## Single layers that contain sulfur: search by ionisation energy

This search goes through 8 single layers that contain sulfur until one reaches an ionisation energy of 5.927 eV within 0.020 eV. Calculations use PW91 in SIESTA 5.4.2, one candidate at a time.

Known values of band gap from earlier calculations are collected here for all candidates.

| candidate | band gap (eV) |
|---|---|
| GeSn3Se7S | 0.515 |
| ZrHfPtS6 | 1.313 |
| InS | 2.024 |
| ZrTiSnS6 | 0.438 |
| HfPt2S6 | 1.513 |
| ZrTiPtS6 | 0.900 |
| WMoS4 | 1.672 |
| TiSnS4 | 0.000 |

In earlier results for single layers that contain sulfur, the ionisation energy is mostly lower where the band gap is larger. The search relies on this within these crystals.

We start with HfPt2S6. Its ionisation energy comes out as 6.176 eV.

That is too high, so a crystal with a larger band gap comes next: InS, with a band gap of 2.024 eV. It gives 5.778 eV.

A linear estimate from the last two results points to a band gap near 1.833 eV. The closest remaining candidate is WMoS4, at 1.672 eV, with a result of 5.936 eV.

This is the crystal the search was looking for.